Among 9 crystals with the wurtzite structure, I searched for one with a maximum zone-centre phonon frequency without LO shift of 346 cm⁻¹, within 8 cm⁻¹. The calculations used vdW-DF-cx in SIESTA 5.4.2, one candidate per run. Below is the mean atomic mass of each candidate, known before the search.

| candidate | mean atomic mass (u) |
|---|---|
| LiI | 66.92 |
| LiCl | 21.20 |
| InN | 64.41 |
| GaSb | 95.74 |
| InP | 72.90 |
| LiBr | 43.42 |
| SiSn | 73.40 |
| GaP | 50.35 |
| LiF | 12.97 |

Earlier results for crystals with the wurtzite structure show that those with a higher mean atomic mass mostly have a lower maximum zone-centre phonon frequency without LO shift. I used that to choose among the candidates.

I started with LiF, which gives 508 cm⁻¹. The result is above the target. I moved to a crystal with a higher mean atomic mass, GaP with 50.35 u. It comes out at 363 cm⁻¹. Joining the last two results with a straight line, the target falls at a mean atomic mass of about 54.73 u. Of the remaining crystals, InN is closest, at 64.41 u. It gives 538 cm⁻¹. The rule of thumb doesn't hold for InN. Its result moved away from the target, so mean atomic mass is not the whole story. To bring the value down, we move to a higher mean atomic mass and take SiSn, at 73.40 u. The calculation gives 343 cm⁻¹. That matches the target of 346 cm⁻¹. The search ends with this crystal, after four runs.